Using PBEsol as run in GPAW 26.7.0, calculations are performed for Al2Cu (CdI2 type) at several values of the share of Al replaced by Zn until its lattice parameter a lies within 0.002 Å of 2.848 Å. Runs can be carried out only at 0, 5.56, 12.5 and 25 %, so the answer has to be found among these settings.

Starting at 5.56 %, the calculation returns 2.843 Å. This is too low, and a single run does not show which way the setting should move, so a second run is made at 25 %. It gives 2.800 Å.

The change was in the wrong direction. Reversing it, a calculation at 0 % gives 2.849 Å. The value now agrees with the target of 2.848 Å within the tolerance, and the search is complete after three runs. By interpolation between the calculated results, exactly 2.848 Å would correspond to a setting of about 0.93 %.